Which share of Ti replaced by Sn gives HfTi3O8 (P3m1) a lattice parameter c of 10.261 Å, to within 0.020 Å? We find out by calculating with PBEsol in GPAW. The runs are limited to 0, 33.3, 66.7 and 100 %, and nothing in between.

We start at 66.7 % and get 10.136 Å. We're below the target, but with a single run we can't tell which direction helps. So we run at 33.3 % and get 9.965 Å. A straight line through the last two runs hits the target at about 91 %. The nearest setting we can use is 100 %, and it gives 10.253 Å. We are within the tolerance now, so we can stop. In total it takes three runs.